Finding the biaxial strain in the (0001) plane that gives Pt3Te4 (R-3m) the wanted mean nearest-neighbour distance

Here we search for the biaxial strain in the (0001) plane that gives Pt3Te4 (R-3m) a mean nearest-neighbour distance of 2.671 Å, within 0.002 Å. Each run is a calculation with r2SCAN+rVV10 in VASP 6.6.1. One practical point before we go on: calculations can be done only at 0, +1, +2 and +3 %.

For a start, we try 0 %, which gives 2.645 Å. The value so far is too low. Since stretching a crystal usually moves its atoms apart, the next run uses +2 %, and it gives 2.666 Å.

The last step went the right way but not far enough, so we go further, to +3 %. This gives 2.678 Å. Between +2 % and +3 % there are no other settings to try, and the target of 2.671 Å falls between their results. Neither result is within the tolerance, though. The best we have is +2 %, at 2.666 Å. A straight-line estimate puts the target at about +2.4 %.